The goal is a formation energy of -2.342 eV/atom, within 0.090 eV/atom. The candidates are 14 crystals that contain magnesium. We compute them one by one using revPBE in SIESTA. From earlier calculations, we already know the mean nearest-neighbour distance of each candidate. Here they are.

| candidate | mean nearest-neighbour distance (Å) |
|---|---|
| Mg2Zn (R32) | 2.99 |
| Mg2Zn2TeSe3 (Cm) | 2.60 |
| Y2MgNiAu (Cmmm) | 2.86 |
| Mg3ZnCd2O6 (C2/m) | 2.17 |
| Mg2Zn (P-62m) | 2.97 |
| MgTi2O4 (Cmcm) | 2.05 |
| Mg2CdPb (F-43m) | 3.23 |
| Mg2ZnCd3O6 (C2/m) | 2.24 |
| Mg8Ge3Sn (Pm-3m) | 2.84 |
| Mg4ZnO5 (I4/m) | 2.15 |
| MgZnS2 (P3m1) | 2.43 |
| Mg3CdO4 (Pm-3m) | 2.24 |
| Mg8GeSn3 (Pm-3m) | 2.90 |
| MgZnCd4O6 (Cm) | 2.26 |

Earlier results for crystals that contain magnesium show a trend. Those with a larger mean nearest-neighbour distance mostly have a higher formation energy. We use this to guide the choice. The first candidate is Mg8Ge3Sn. Its formation energy comes out at -0.227 eV/atom. The result is too high, so the next mean nearest-neighbour distance should be smaller. Mg4ZnO5 has 2.15 Å. It gives -2.380 eV/atom. This meets -2.342 eV/atom within the tolerance. So the search has found its crystal.